**Finding the pressure that gives HfC (rock salt) a chosen volume per atom**

This section finds the pressure at which the volume per atom of HfC (rock salt) comes to 12.024 Å³, within 0.030 Å³, using calculations with PBE in Quantum ESPRESSO. Calculations are available only at 0, 4, 8 and 12 GPa.

The first run, at 4 GPa, gives 12.397 Å³.

So far the value is too high. It is known that pressure lowers the volume per atom, and this points to 8 GPa as the next setting. The calculation there gives 12.209 Å³.

On a straight line through the last two runs, the target falls at roughly 11.9 GPa. The next run is therefore at 12 GPa, which gives 12.034 Å³.

The target is reached within the tolerance, and the search finishes here.